# Matching a desired electron affinity across films that contain oxygen

The aim is to identify one of 10 films that contain oxygen with an electron affinity of 4.62 eV, accurate to 0.10 eV, and PBE calculations in VASP are carried out candidate by candidate. Previous calculations have established the band gap for each candidate, and the table that follows gathers these results.

```
candidate       crystal structure                     film  band gap (eV)
Sr2ZrHfO6(100)               I4/m                    5.8 Å            3.6
ScTaO4(100)                  Cmmm                   10.1 Å            0.2
CsLiTeO4(100)                 I-4                    9.1 Å            2.6
NbInO4(001)                  P2/c                    5.2 Å            2.5
Zr5Se2O8(001)                   –  14 Å, Se at the surface            1.7
Zn3CdO4(11-20)               P3m1                    5.0 Å            1.3
TaSi2BiO8(100)              I-4m2                    6.9 Å            2.7
Sr2SO(11-20)                 R-3m                    4.0 Å            2.3
ZnO(110)                        –  10 Å, Zn at the surface            1.1
KSbO3(11-20)                  R-3                   11.0 Å            2.3
```

Among films that contain oxygen, earlier results indicate that a larger band gap mostly goes together with a smaller electron affinity, which served as a guide in selecting the next candidate. The search starts with NbInO4(001), for which the calculation gives 4.41 eV. Too low a result leads next to Sr2SO(11-20), whose band gap of 2.3 eV is smaller, and the calculation gives 1.94 eV. Against expectation, Sr2SO(11-20) takes the search further from the target, showing that the band gap does not account for everything. Since the target is undershot, the next candidate is ScTaO4(100), whose band gap is smaller at 0.2 eV, and it returns 6.06 eV. The linear estimate points to a band gap of about 0.9 eV, and among the crystals still available ZnO(110), at 1.1 eV, lies closest. It gives 4.85 eV. Joining the last two results by a straight line suggests a band gap near 1.3 eV. The nearest remaining candidate is Zn3CdO4(11-20), with 1.3 eV, for which the result is 4.61 eV. This crystal is therefore the one that was sought, and the search ended there.